This section finds, by PBEsol calculations in the unnamed code, the share of Si replaced by Ge at which the lattice parameter a of Ti3NiSi4 (Pm) comes within 0.004 Å of 5.016 Å. Calculations are available only at 0, 6.25, 12.5 and 25 %.

Run 1: 0 %, result 4.939 Å. Run 1 was placed at a boundary setting and returned a value below the target. All remaining candidates lie on one side of it. The next run, at 12.5 %, returned 4.982 Å. A straight line through the last two results puts the target near 22.4 %. At 25 %, the nearest setting available, the value is 5.019 Å. The deviation from the target 5.016 Å is within the tolerance, so the search stops here.

Runs are tabulated below in the sequence in which they were performed.

```
share replaced (%)  a (Å)
0                   4.939
12.5                4.982
25                  5.019
```